# Finding the biaxial strain in the (001) plane at which GeO2 (rutile) reaches a target minimum direct gap

At which biaxial strain in the (001) plane does the minimum direct gap of GeO2 (rutile) come to 1.54 eV, within 0.02 eV? This was determined from PBEsol calculations in GPAW. Within this study, runs can be made at -2, -1, 0, +1 and +2 % and at no other setting.

A first calculation at +1 % results in 1.35 eV. To establish a direction after this too-low value, we calculated at -1 %, obtaining 1.54 eV. No further settings were tried, as this value falls within the tolerance. The search thus required two runs.